## Matching a target band gap of HfSiO4 (Cmmm) through adjustment of the biaxial strain in the (001) plane

The question considered here is which biaxial strain in the (001) plane brings the band gap of HfSiO4 (Cmmm) to 2.324 eV, to within 0.020 eV. It is answered by calculations in VASP with r2SCAN. The calculations were performed on crystal structures that had first been relaxed with PBE. Runs were possible at -1.2, 0, +1.2 and +2.4 % only, and the discussion below is confined to these settings.

At 0 %, the initial calculation yields a value of 2.361 eV. As the value exceeds the target and the direction of change is not yet known, a second run is carried out at -1.2 %. It gives 2.457 eV.

Since the change went the wrong way, the setting is moved to the opposite side, to +2.4 %. The result there is 2.222 eV. The straight line defined by the last two results crosses the target at roughly +0.8 %. The run at +1.2 %, the nearest setting, gives 2.281 eV. It follows that none of the available settings satisfies the criterion. The target of 2.324 eV lies between the values obtained at 0 % and +1.2 %, two neighbouring settings, but each deviates by more than the tolerance. The smaller deviation belongs to 0 %, at 2.361 eV. By linear interpolation, the target would be reached at approximately +0.6 %.